**Locating the biaxial strain in the (0001) plane at which FeCO3 (R-3c) attains a given in-plane stress**

At what biaxial strain in the (0001) plane does the in-plane stress of FeCO3 (R-3c) reach -1.6 GPa, within 0.4 GPa? We answer this with PBE calculations in SIESTA 5.4.2. Runs are limited to -1.6, -0.8, +0.8 and +1.6 %, and no intermediate settings are available.

The first run, at -1.6 %, gives -3.7 GPa.

So far the value is too low. It is known that more stretching needs more tensile stress. The search therefore moves to +0.8 %, which gives 1.8 GPa.

From the last two runs, a linear estimate puts the target at roughly -0.68 %. The run at -0.8 %, the nearest available setting, gives -1.8 GPa.

With this, the target of -1.6 GPa is met within the tolerance, and the search stops here.

The table below gives the complete set of runs described here, in chronological order.

```
strain (%)	in-plane stress (GPa)
-1.6	-3.7
0.8	1.8
-0.8	-1.8
```